## Determination of the biaxial strain in the (0001) plane at which Ge3N4 (P6_3/m) reaches a target band gap

This search determines the biaxial strain in the (0001) plane that brings the band gap of Ge3N4 (P6_3/m) to 4.2 eV, within 0.1 eV. Calculations use PBE0@PBE and are performed in GPAW 26.7.0. The crystal structures were relaxed beforehand with PBE. Runs are available only at the following settings: -1, 0, +1 and +2 %.

Starting at +1 %, the result is 3.8 eV. Since the value falls short of the target and a single point gives no slope, a run at +2 % follows. Result: 3.5 eV. Assuming a linear dependence between the last two runs gives −0.3 %. The closest setting available, 0 %, yields 4.0 eV. A straight line through the two most recent results crosses the target at approximately −0.8 %. Calculated at −1 %: 4.2 eV. This meets the target within the tolerance, which concludes the search.

Summary of all runs, in the order carried out:

| strain (%) | band gap (eV) |
|---|---|
| 1 | 3.8 |
| 2 | 3.5 |
| 0 | 4.0 |
| −1 | 4.2 |